We searched for the strain along [010] under uniaxial stress that gave Li2TaNbO6 (C2) a volume per atom of 12.694 Å³, within 0.008 Å³. The calculations used PBE in VASP. The available settings were 0, +0.5, +1 and +1.5 %. No others could be used.

At 0 %, the first run gave 12.539 Å³. We had a value that was too low. The physics was clear: stretching a crystal usually gives it more volume. So +1 % came next. Its result was 12.646 Å³. From the last two runs, a straight line gave about +1.45 %. We took +1.5 %, the closest available. It gave 12.698 Å³. That fell within the tolerance. No further run was needed.